The pressure that gives LaS (rock salt) a chosen Fermi velocity

The task is to find a pressure for LaS (rock salt). At that pressure, the Fermi velocity should be 7.17 ×10⁵ m/s, within 0.02 ×10⁵ m/s. Calculations with PBE in FLEUR answer this. A separate method was used for the structures. They were relaxed with PBEsol first. The settings at which a calculation may be performed are restricted to 0, 2, 4 and 6 GPa.

The first result is 7.02 ×10⁵ m/s. It comes from the run at 0 GPa.

The first value was too low. It came from a setting at the end of the range. Every other setting lies on the same side. We try 4 GPa and get 7.33 ×10⁵ m/s.

Draw a straight line through the last two results. It meets the target near 1.9 GPa. The closest setting is 2 GPa, which gives 7.18 ×10⁵ m/s.

The target is 7.17 ×10⁵ m/s, and this is within the tolerance. We stop here.